## Crystals of four elements: selection by effective hole mass

Calculations with PBEsol in GPAW 26.7.0, made for one candidate at a time, are used to identify which of 11 crystals of four elements has an effective hole mass of 0.61 mₑ, within 0.04 mₑ.

Known from earlier calculations, the band gap of the candidates is as follows.

```
candidate,band gap (eV)
MgZnPbS3 (P3m1),0.60
Zr2HfSiO8 (I-42m),4.09
BaTi2PbO6 (Pmc2_1),2.06
Na6AsPS8 (P-4),1.56
B3SbAsP (Imm2),0.46
Au6SbAsS6 (R3),1.00
Al5Sb3AsP (Cm),0.73
Zn2HgSe2S (I-4m2),0.41
GeAs2CO (Cc),0.67
Rb2B2SeS5 (P2_1),1.97
LuScAl2O6 (P-6m2),2.58
```

Previous results show a trend within crystals of four elements: a larger band gap mostly goes with a larger effective hole mass. The search uses this to choose.

1. As a starting point, GeAs2CO is calculated, giving an effective hole mass of 0.45 mₑ.
2. Because the last result is too low, Au6SbAsS6 is chosen next for its larger band gap, 1.00 eV. It yields 0.59 mₑ.

Since its value falls within the tolerance, this crystal is the one sought.